For Sc2AsTe (R-3m), which share of Sc replaced by Y brings the density to 5.84 g/cm³, within 0.03 g/cm³? We calculate it with r2SCAN, using the unnamed code. The available runs are at 0, 33.3, 50, 83.3 and 100 % only.

We start at 50 % and get 5.58 g/cm³. This is below the target, and one run is not enough to know which way to move. At 33.3 % the result is 5.49 g/cm³. A straight line through the last two runs reaches the target at about 98 %. The nearest available setting is 100 %, and it gives 5.85 g/cm³. That is within the tolerance, so the search stops here.